To find the biaxial strain in the (100) plane at which Ta2MoO8 (Cmm2) has a density of 6.310 g/cm³ (within 0.010 g/cm³), I ran r2SCAN calculations in VASP 6.6.1. Runs are restricted to the following settings: 0, +0.8, +1.6 and +2.4 %.

At 0 %, the first calculation gives 6.380 g/cm³. So far the value is too high. The next setting follows from the fact that stretching a crystal usually lowers its density, which points to +1.6 %. Its result is 6.237 g/cm³. Drawing a straight line through the last two results gives roughly +0.78 %. The next run is at +0.8 %, the nearest available setting, and gives 6.308 g/cm³. That is within the tolerance, so the search stops here.

All runs mentioned so far are collected below in the order they were run.

\begin{tabular}{lr}
\hline
strain (\%) & density (g/cm³) \\
\hline
0 & 6.380 \\
1.6 & 6.237 \\
0.8 & 6.308 \\
\hline
\end{tabular}